We look for the strain along [001] under uniaxial stress that gives HfCoNiSi2 (I-4m2) a mean nearest-neighbour distance of 2.3761 Å, within 0.0007 Å, using PBE calculations in VASP. Runs can only be set up at the following settings: -3, -1.5, 0, +1.5 and +3 %.

A first calculation at 0 % yields 2.3822 Å. So far the result is too high, and it is known that stretching a crystal usually moves its atoms apart. The search therefore continues with -1.5 % and obtains 2.3788 Å. From a linear estimate based on the last two runs, the target lies near -2.7 %. The closest setting we can use is -3 %, giving 2.3761 Å. This result lies within the tolerance, and the search ends here.